Which of 14 crystals that contain tin has a degree of spin polarisation near the Fermi level of 92.4 %, to within 4.0 %? The degree of spin polarisation near the Fermi level is calculated with PBEsol in CP2K 2026.2, one candidate at a time.

Each candidate's mean atomic mass is known beforehand. The values are as follows.

```
candidate	mean atomic mass (u)
Fe3W3Sn2 (P-6m2)	119.6
TiCo2Sn (Heusler)	71.1
Fe3Sn (Fm-3m)	71.6
ScMn5Sn2C2 (I4/mmm)	58.1
Sr2VSnS6 (P-3m1)	53.7
BaCr2SnO6 (P4/mmm)	45.6
CoSn (CsCl type)	88.8
TiSnPbC (Pmm2)	96.4
Co2CuAg3Sn2 (Amm2)	92.8
FeRu2Sn (Heusler)	94.2
VSnO4 (Cmmm)	38.9
GaCoSn (I4mm)	82.5
Co2AuSn (P4/mmm)	108.4
MnAl2ReSn2 (P-4m2)	88.8
```

Earlier results suggest a rule for crystals that contain tin. Those with a higher mean atomic mass mostly show a lower degree of spin polarisation near the Fermi level, and the next candidate is picked accordingly. The first candidate is ScMn5Sn2C2, with a degree of spin polarisation near the Fermi level of 26.4 %. That is too low, so next comes a crystal with a lower mean atomic mass: VSnO4, at 38.9 u. It gives 100.0 %. On a linear estimate the target needs a mean atomic mass of about 40.9 u. Among the remaining candidates, BaCr2SnO6 is closest at 45.6 u. Its result is 99.7 %. That is too high, so next comes a crystal with a higher mean atomic mass: Sr2VSnS6, at 53.7 u. It gives 93.0 %. This is the crystal that was looked for, so the search ends here.